# Adjusting biaxial strain in the (0001) plane to bring MgZnO2 (R-3m) to a target mean nearest-neighbour distance

Question: at which biaxial strain in the (0001) plane does the mean nearest-neighbour distance of MgZnO2 (R-3m) reach 2.148 Å, within 0.002 Å? I answer it with PBE calculations in SIESTA 5.4.2. The settings available to me are -2, -1, 0, +1 and +2 %, and no others.

The first setting I try is 0 %. Result: 2.138 Å. Stretching a crystal usually moves its atoms apart. With the current value too low, that points me to +1 %, and the run there gives 2.149 Å. That is within the tolerance, so I stop here after two runs.